To identify which of 11 crystals that contain aluminium had a Young's modulus of 280.91 GPa within 9.00 GPa, the candidates were calculated individually with PBEsol in Quantum ESPRESSO 7.5.

For each candidate, the formation energy obtained in earlier calculations is listed in the table that follows.

| candidate | structure | formation energy (eV/atom) |
|---|---|---|
| AlGaIn2N4 | P-42m | -0.49 |
| ZnAlInSe4 | I-4 | -0.68 |
| Ga3AlN4 | P-43m | -0.82 |
| Al2Cu | antifluorite | -0.19 |
| Al3Ni4Sn | Im-3m | -0.47 |
| YScAl2N4 | R-3m | -1.52 |
| AlGa2N3 | I-4m2 | -0.89 |
| InAlN2 | P3m1 | -0.66 |
| Al3Cu | I4/mmm | -0.04 |
| AlInHgSe4 | I-4 | -0.55 |
| Al3InP4 | P-43m | -0.48 |

In earlier results for crystals that contain aluminium, crystals whose formation energy was higher mostly had a lower Young's modulus. Candidates were chosen with this in mind.

The first calculation, for AlInHgSe4, yielded 42.24 GPa. The value lay below the target, so the search moved to a lower formation energy. For YScAl2N4, with -1.52 eV/atom, the calculation gave 319.56 GPa. To lower the result, a candidate with a higher formation energy was selected, namely AlGa2N3 (-0.89 eV/atom). It gave 275.94 GPa. This result identified the crystal that had been sought, after three runs.